For SiGe (zinc blende), the thickness of a hydrogen-capped film with (110) faces is varied until the calculated minimum direct gap equals 1.257 eV within 0.060 eV. All runs use PBE in GPAW 26.7.0. Calculations are available only at the settings 4, 7.9, 11.9 and 15.8 Å.

A first calculation at 11.9 Å gives a value of 1.022 eV. This is too low. A single run does not show which way the setting should move, so a second run is made at 4 Å. It gives 2.153 eV. The runs at 4 Å and 11.9 Å enclose the target, so 7.9 Å, which lies between them, is tried next and gives 1.269 eV. This is close enough to the target of 1.257 eV, and the search stops.